This section searches 9 films with (001) faces for an ionisation energy of 5.7 eV, with a tolerance of 0.1 eV. Each candidate is calculated in turn with optB88-vdW using CP2K 2026.2. The band gap of the candidates, as obtained in earlier calculations, is summarised in the following table.

| candidate | crystal structure | film | band gap (eV) |
|---|---|---|---|
| KVSe2(001) | C2/c | 5.2 Å | 0.431 |
| Ge5S2O8(001) | – | 9 Å, S at the surface | 1.454 |
| Ge5Se2O8(001) | – | 9 Å, Se at the surface | 1.117 |
| ZrTiO4(001) | P2_12_12 | 11.4 Å | 2.461 |
| HfO2(001) | P2_1/c | 10.3 Å | 3.724 |
| PbSe(001) | rock salt | 15.5 Å | 0.804 |
| GeO2(001) | – | 9 Å, O at the surface | 2.008 |
| ZnWO4(001) | P2/c | 4.9 Å | 3.931 |
| TlBr(001) | rock salt | 10.2 Å | 2.553 |

For films with (001) faces, earlier results indicate that the band gap and the ionisation energy mostly rise together: a larger band gap tends to accompany a higher ionisation energy. The choice of candidates follows this. The search starts with ZrTiO4(001), whose ionisation energy comes out as 4.8 eV. To raise the value, the next candidate is HfO2(001), with a larger band gap of 3.724 eV. Its result is 7.3 eV. The last two results, joined by a straight line, point to a band gap of about 2.916 eV. TlBr(001), with 2.553 eV, is the closest remaining candidate and gives 5.7 eV. This crystal fulfils the condition, which concludes the search.